Which crystal has a maximum zone-centre phonon frequency without LO shift of 334.67 cm⁻¹, within 20.00 cm⁻¹? There are 15 crystals that contain bromine to choose from. We calculate the maximum zone-centre phonon frequency without LO shift for one at a time, with PBEsol in VASP. The table lists the mean nearest-neighbour distance for each candidate. These values come from earlier calculations.

<table>
<tr><th>candidate</th><th>structure</th><th>mean nearest-neighbour distance (Å)</th></tr>
<tr><td>CdHgAsBr</td><td>R3m</td><td>2.63</td></tr>
<tr><td>InBr</td><td>Cmcm</td><td>2.99</td></tr>
<tr><td>Cs2PtBr6</td><td>Fm-3m</td><td>2.76</td></tr>
<tr><td>K4Br3Cl</td><td>Im-3m</td><td>3.37</td></tr>
<tr><td>Rb3BrO</td><td>Pm-3m</td><td>2.95</td></tr>
<tr><td>K3IBr2</td><td>P-6m2</td><td>3.34</td></tr>
<tr><td>Na3BrCl2</td><td>I4/mmm</td><td>2.79</td></tr>
<tr><td>Ba2NaBrO6</td><td>Fm-3m</td><td>2.07</td></tr>
<tr><td>Rb2PdBr6</td><td>Fm-3m</td><td>2.73</td></tr>
<tr><td>Na3BrCl2</td><td>P-3m1</td><td>2.84</td></tr>
<tr><td>CsSrBr3</td><td>cubic perovskite</td><td>3.20</td></tr>
<tr><td>NaBrF</td><td>I4/mmm</td><td>2.29</td></tr>
<tr><td>CsPbBr3</td><td>Pnma</td><td>3.09</td></tr>
<tr><td>MgAgHBr2</td><td>Pmmm</td><td>2.43</td></tr>
<tr><td>Ag2SnBr4Cl2</td><td>I4/mmm</td><td>2.70</td></tr>
</table>

Among crystals that contain bromine, a larger mean nearest-neighbour distance mostly goes with a lower maximum zone-centre phonon frequency without LO shift. This is known from earlier results, and it guides our choice.

1. For K3IBr2, the first candidate, we get 153.64 cm⁻¹.
2. The value falls short of the target. Next is CsSrBr3, with a smaller mean nearest-neighbour distance, namely 3.20 Å. The calculation gives 176.17 cm⁻¹.
3. The last two results define a straight line. On it, the target falls at a mean nearest-neighbour distance of about 2.22 Å. NaBrF comes closest, with 2.29 Å, and gives 343.75 cm⁻¹.

This matches the target of 334.67 cm⁻¹, so this crystal is the answer.